For TiSnSe4 (single layer), the mean nearest-neighbour distance depends on biaxial strain in its plane. Which value gives 2.5721 Å, within 0.0020 Å? LDA calculations in CP2K decide. For this search, the available settings are 0, +1.2, +2.4 and +4.8 %. Values in between cannot be calculated.

At 0 %, the first run gives 2.5635 Å. Here the result is too low. It is known that stretching a crystal usually moves its atoms apart. Following this, we try +2.4 %. It yields 2.5811 Å. Draw a straight line through the last two results. It hits the target at about +1.2 %. We run the nearest setting, +1.2 %, and get 2.5722 Å. This is within the tolerance. The search ends.